The maximum zone-centre phonon frequency without LO shift of crystals that contain indium: a screening for a target value

Which of 9 crystals that contain indium has a maximum zone-centre phonon frequency without LO shift of 341.44 cm⁻¹, within 20.00 cm⁻¹? Calculations with SevenNet-l3i5+D3(BJ) in SevenNet are run for one candidate at a time. For each candidate, earlier calculations provide the volume per atom. They are summarised below.

| candidate | volume per atom (Å³) |
|---|---|
| GaInO3 (R-3) | 11.410 |
| ScInCdO4 (R3m) | 13.959 |
| GaInSb2 (P-4m2) | 31.491 |
| InBN2 (P-4m2) | 10.109 |
| Al3InO6 (Cm) | 10.665 |
| NaInBr4 (P3m1) | 27.878 |
| AlInCu2O4 (Imm2) | 11.883 |
| InP (zinc blende) | 25.594 |
| InTe (P-6m2) | 34.933 |

In crystals that contain indium, the maximum zone-centre phonon frequency without LO shift and the volume per atom have mostly varied in opposite directions in earlier results. The search relies on this tendency when choosing candidates.

The first candidate is GaInO3. Its maximum zone-centre phonon frequency without LO shift comes out as 630.31 cm⁻¹. The value exceeds the target, so the search moves to a larger volume per atom. The next candidate, NaInBr4, has 27.878 Å³. It yields 183.81 cm⁻¹. Too low a value calls for a smaller volume per atom. The candidate InP, with 25.594 Å³, is calculated next and gives 338.21 cm⁻¹. This crystal meets the target of 341.44 cm⁻¹ within the tolerance. Three runs were needed in total.